A crystal with the wanted transverse speed of sound, picked from crystals that contain platinum

Goal: find which of 12 crystals that contain platinum has a transverse speed of sound of 1.05 km/s, within 0.08 km/s. We calculate the transverse speed of sound one candidate at a time with r2SCAN in VASP. Earlier calculations give the volume per atom for all candidates, collected in this table.

```
candidate     structure  volume per atom (Å³)
PtSi               Pnma                  15.1
VPdPt              Pmmm                  14.3
MnPt               R-3m                  15.1
PtSn2          fluorite                  22.6
In2Pt      antifluorite                  22.0
AgPt3        Cu3Au type                  15.7
PtAs2              Pa-3                  18.1
PtW3              Pm-3n                  15.8
PtP2               Pa-3                  15.6
Cs2PtH6           Fm-3m                  20.1
PtSb2              Pa-3                  22.9
Rb2PtI6           Fm-3m                  40.9
```

Earlier work on crystals that contain platinum suggests a rule of thumb: where the volume per atom is larger, the transverse speed of sound is mostly lower. We follow it here.

The first run is VPdPt, giving 2.71 km/s.

The last result is above the target, so the search moves to a larger volume per atom. PtSb2, with 22.9 Å³, gives 2.57 km/s.

Since the value exceeds the target, the next candidate is Rb2PtI6, whose volume per atom is larger at 40.9 Å³. Its result is 1.08 km/s.

So this crystal is the one the search was after. Done after three runs.